The task is to find, among 14 crystals that contain germanium, a crystal with a band gap of 1.038 eV, to within 0.080 eV. Each candidate is calculated separately with WC in GPAW. These results rest on structures relaxed with LDA, which is another method than the one used here. The mean atomic mass is already known for every candidate. It is listed below.

| candidate | mean atomic mass (u) |
|---|---|
| MoSiGe (I4mm) | 66 |
| Si2Ge3Sn (P3m1) | 65 |
| ZrTiGe2O6 (P4mm) | 38 |
| TiSiGe (Fdd2) | 50 |
| TiGe3C4 (P3m1) | 39 |
| GeSn2C (R3m) | 81 |
| Si3GeO8 (C2) | 24 |
| HfGeSn2O8 (P-1) | 51 |
| Si2Ge (P3m1) | 43 |
| ZrHf2Ge3O9 (P4/mmm) | 54 |
| GePb3C2 (P3m1) | 120 |
| Ni4Si3Ge (R3) | 49 |
| HfGe2SnO8 (P-1) | 48 |
| GeC (R-3m) | 42 |

Earlier results for crystals that contain germanium show that those with a higher mean atomic mass mostly have a smaller band gap. We use this to guide the choice.

The first candidate is ZrTiGe2O6, which gives 1.348 eV. We are above the target, so the next crystal should have a higher mean atomic mass. Si2Ge fits, with 43 u, and gives 0.412 eV. The value is below the target. We therefore choose TiGe3C4, which has a lower mean atomic mass of 39 u, and obtain 1.038 eV. That value is near enough to the target, and we stop here with this crystal.